**A target density among crystals of space group P-6m2**

The question is which of 10 crystals of space group P-6m2 has a density of 4.961 g/cm³, within 0.200 g/cm³. I calculated the density with TPSS in VASP, one candidate at a time.

For each candidate, the mean atomic mass is already available:

\begin{tabular}{lr}
\hline
candidate & mean atomic mass (u) \\
\hline
AlGaIn2Se6 & 80.02 \\
BaPtSb & 151.39 \\
BaPtGe & 135.01 \\
Y4As2Se3 & 82.49 \\
In7Bi & 126.59 \\
Y4P2Se3 & 72.72 \\
ZrHfN2 & 74.43 \\
NiMo5 & 89.74 \\
NiRh5 & 95.54 \\
Mg2PBr & 39.87 \\
\hline
\end{tabular}

What helps here is that, in earlier results for crystals of space group P-6m2, a higher mean atomic mass has mostly come with a higher density. So the mean atomic mass can guide which one to check. Starting with NiRh5, the calculated density is 11.899 g/cm³. Too high. Moving to a lower mean atomic mass, the next candidate is Mg2PBr (39.87 u), which gives 2.663 g/cm³. Too low. Moving to a higher mean atomic mass, the next candidate is Y4P2Se3 (72.72 u), which gives 4.473 g/cm³. The linear estimate from the last two results is a mean atomic mass of about 81.58 u. Y4As2Se3 comes closest among those left, with 82.49 u, and gives 4.928 g/cm³. This crystal fits 4.961 g/cm³, which means the search is over after four runs.